Among 9 crystals that contain arsenic, I look for a band gap of 0.47 eV within 0.05 eV. Each candidate is calculated in turn with PBE in GPAW with local orbitals. For the crystal structures, I relied on a prior relaxation performed with PBEsol.

The following table lists the mean atomic mass of all candidates, which is known beforehand.

```
candidate,structure,mean atomic mass (u)
RuAs2,Pnnm,83.6
Ga2In6SbAs7,Amm2,92.2
Al2Ga2AsP3,Pm,45.2
TaPb2AsO6,Amm2,76.6
TaCu3As2I2,Imm2,96.9
Al4AsP3,Amm2,34.5
Al2AsP,P3m1,40.0
In2B2AsP3,Pm,52.4
AgAsF4,Cmmm,43.1
```

For crystals that contain arsenic, earlier results indicate that the band gap is mostly smaller where the mean atomic mass is higher. This guides my choice. The first candidate is Ga2In6SbAs7, for which I obtain 0.00 eV. The value lies below the target, so I select TaPb2AsO6, with a lower mean atomic mass of 76.6 u. I find 0.83 eV. A linear estimate from the last two points gives a mean atomic mass of about 83.4 u. I therefore calculate RuAs2, with 83.6 u the closest remaining, and get 0.45 eV. This crystal matches the target of 0.47 eV within the tolerance, so it is the one I was looking for. The search took three runs.